Which share of N replaced by C gives Nb4N5 (I4/m) a lattice parameter a of 7.0705 Å within 0.0020 Å? Runs with PBE in CP2K 2026.2 answer this. Only the settings 0, 20, 80 and 100 % are available for runs.

Starting at 0 %, the result is 6.9148 Å.

20 % is tried next, as the first run, made at the outermost setting, came out too low and left settings on one side only. Result: 7.0610 Å.

The step helped but not enough. Continuing to 80 % gives 7.0648 Å.

Still short of the target after a step the right way. At 100 %, further on, the result is 7.0710 Å.

The search is complete after four runs, as this result lies within tolerance.

Exactly 7.0705 Å lies at about 98.4 %, interpolated between runs.

All runs, in the order made:

| share replaced (%) | a (Å) |
|---|---|
| 0 | 6.9148 |
| 20 | 7.0610 |
| 80 | 7.0648 |
| 100 | 7.0710 |